Which of the crystals that contain zinc has the required effective hole mass

Target: an effective hole mass of 0.46 mₑ, within 0.02 mₑ. Candidates: 11 crystals that contain zinc. Method: PBEsol in GPAW 26.7.0, one crystal per run. Structural relaxation was done separately, with r2SCAN, ahead of the calculations reported here.

The table below lists the band gap of each candidate, taken from earlier calculations.

| candidate | structure | band gap (eV) |
|---|---|---|
| ZnGeAsP | I2_12_12_1 | 0.75 |
| Mg3Zn2BeCd2S8 | Cmm2 | 2.24 |
| ZnBeHgTe3 | Cm | 0.85 |
| Zn4TeSeS2 | Pm | 0.64 |
| Zn6Se5S | Cm | 1.24 |
| Mg3Zn3Cd2S8 | Cmm2 | 2.04 |
| Zn2AlCuS4 | I-42m | 1.58 |
| Zn7HgTe7Se | Pm | 0.46 |
| ZnCd3Se4 | Pm | 0.55 |
| Zn3Cd5Se4S4 | Cm | 0.66 |
| MgZnHgTe3 | Cm | 0.70 |

In earlier results for crystals that contain zinc, candidates with a larger band gap mostly showed a larger effective hole mass. That trend guides the selection here.

Run 1: MgZnHgTe3, giving 0.16 mₑ. To bring the value up toward the target, we try a larger band gap. Mg3Zn3Cd2S8, at 2.04 eV, gives 0.47 mₑ. This crystal meets the target of 0.46 mₑ within the tolerance, so it is the one we were looking for, found after two runs.